Searching crystals of space group R3m that contain tin for a target lattice parameter a

We look for a lattice parameter a of 4.0474 Å, within 0.0200 Å, among 9 crystals of space group R3m that contain tin. One crystal is calculated at a time. The method is TPSS, and the program is VASP 6.6.1.

The mean atomic mass is already known for each candidate. It is listed below.

```
candidate    mean atomic mass (u)
SiSn3                        96.1
RuSnAs2                      92.4
SnPbTeSe                    133.1
SiGeSn2                      84.5
Si6Ge7Sn                     56.8
Si3Sn                        50.7
SnC                          65.4
Cd2SnPb2S5                   91.8
Cd2SnPb2Te5                 139.6
```

For crystals of space group R3m that contain tin, earlier data link mean atomic mass and lattice parameter a. A higher mean atomic mass mostly comes with a larger lattice parameter a. The search follows this link.

The first candidate is Cd2SnPb2Te5. Its lattice parameter a comes out as 4.4870 Å.

The value is too high. The next crystal, Cd2SnPb2S5, has a lower mean atomic mass of 91.8 u. The result is 4.0705 Å.

The result is above the target. The next candidate should have a lower mean atomic mass. That is SiGeSn2, at 84.5 u, which gives 4.2986 Å.

This goes against the rule of thumb. SiGeSn2 moved the result away from the target. Factors other than the mean atomic mass play a part. Because the result was too high, I looked for a lower mean atomic mass and chose Si3Sn at 50.7 u. I got 4.0584 Å.

This crystal reaches 4.0474 Å within the tolerance. The search stops here.